At what strain along [1-100] under uniaxial stress does the volume per atom of ZrHfS4 (P-3m1) reach 21.616 Å³, to within 0.020 Å³? This is answered with a series of PBE+D3(BJ) calculations in GPAW 26.7.0. The permitted settings are fixed at -2.4, -1.6, -0.8 and 0 %, and no other values can be requested.

The search begins with a run at 0 %. The result is 21.659 Å³. At this point the result is too high. It is known that stretching a crystal usually gives it more volume, so the search moves to −1.6 %, obtaining 21.432 Å³. The target is enclosed by the results at −1.6 % and 0 %. An intermediate setting, −0.8 %, returns 21.545 Å³. The search ends without a match. Settings −0.8 % and 0 % are adjacent and bracket 21.616 Å³, yet both results fall outside the tolerance. Of the two, 0 % comes closest with 21.659 Å³, and linear interpolation places the target at roughly −0.30 %.